At what pressure does the volume per atom of NbW (Cmmm) reach 16.016 Å³, within 0.040 Å³? Calculations with PBEsol in GPAW answer this. Only 0, 3, 6, 9 and 12 GPa are open to calculation.

At 0 GPa, the result is 16.400 Å³. So far the result is too high. We know that pressure lowers the volume per atom. That points to 3 GPa, which gives 16.210 Å³. By a linear estimate, the target lies at about 6.1 GPa. The closest available setting is 6 GPa, and it gives 16.030 Å³. The target is 16.016 Å³, and this result lies within the tolerance. We stop here.

The runs, in the order they were carried out, are collected here.

| pressure (GPa) | volume per atom (Å³) |
|---|---|
| 0 | 16.400 |
| 3 | 16.210 |
| 6 | 16.030 |